Candidates from a set of 11 crystals that contain titanium are calculated in turn, with PET-OMAD-S in UPET, until one has a maximum zone-centre phonon frequency without LO shift within 20.00 cm⁻¹ of 508.11 cm⁻¹.

Listed below is the mean atomic mass, already available, for each candidate.

```
candidate	structure	mean atomic mass (u)
BaTiAg2Sb4	P4mm	111.00
Ti2CdN2	P4mm	47.23
TiAg2WO6	R3	54.34
Ti5Mo2C3N4	Imm2	37.38
Hf3TiAlSi3	Pm	86.82
Zr3TiSi4	Pm	54.23
TiWH2O6	R3	32.97
TiTaSi3Ge	C2	64.28
TiTaW2	Pmmm	149.12
TiGe	zinc blende	60.25
LiTi2N3	Cmcm	24.12
```

Among crystals that contain titanium, a higher mean atomic mass has mostly gone with a lower maximum zone-centre phonon frequency without LO shift in earlier results. The choice of candidates follows this.

The calculation for TiTaSi3Ge, the first candidate, yields 394.90 cm⁻¹. To raise the value, a candidate with a lower mean atomic mass is taken: Zr3TiSi4, at 54.23 u. The result is 409.90 cm⁻¹. This is too low, so a crystal with a lower mean atomic mass is next: Ti2CdN2, with 47.23 u. It gives 646.24 cm⁻¹. The search ends without a match. From the results so far and the rule guiding the search, the wanted crystal should have a mean atomic mass between 47.23 u and 54.23 u. None of the untried candidates falls in that interval. The closest result was that of Zr3TiSi4, at 409.90 cm⁻¹.